The aim is to find the share of O replaced by S at which CdAl2O4 (spinel) has a lattice parameter a of 8.8859 Å, to within 0.0900 Å. Calculations were carried out with PBEsol in Quantum ESPRESSO. Results can be obtained at 0, 25, 87.5 and 100 %, but not at intermediate or further settings.

At 87.5 %, the initial calculation yields 10.0099 Å.

Being above the target, the first value does not by itself indicate how to proceed, so 25 % is tried next and gives 8.8399 Å.

This agrees with the target of 8.8859 Å within the tolerance, and the search ends after two runs.

Between the runs, interpolation gives about 27.5 % as the setting for precisely 8.8859 Å.